Setting the density of Cu2GePbS4 (I-4) through control of biaxial strain in the (001) plane

For Cu2GePbS4 (I-4), the biaxial strain in the (001) plane is sought at which the density comes to 5.323 g/cm³, with a tolerance of 0.007 g/cm³. Each run uses PBEsol as implemented in the unnamed code. The available runs are restricted to the settings -2.4, -1.2, 0, +1.2 and +2.4 %.

The initial run is made at 0 % and gives 5.241 g/cm³. The last value was too low. Because stretching a crystal usually lowers its density, the search continued at -2.4 %, where the value is 5.327 g/cm³. The value is within the tolerance of the target, so the search stops here, after two runs in total.